The aim was a maximum zone-centre phonon frequency without LO shift of 281 cm⁻¹ for ZnCl2 (single layer), with a tolerance of 1 cm⁻¹, reached by varying the biaxial strain in its plane. All runs were done in CP2K at the LDA level. Runs were available for -0.75, 0, +0.75 and +1.5 %, and only for these.

The search began at 0 %, which gave 291 cm⁻¹. The first value exceeded the target, and a second run at -0.75 % was needed to find the direction. It gave 295 cm⁻¹. The straight line through the last two points crossed the target at about +1.88 %. At +1.5 %, the nearest setting, the result was 281 cm⁻¹. The target was reached at +1.5 %, with 281 cm⁻¹. The search took three runs.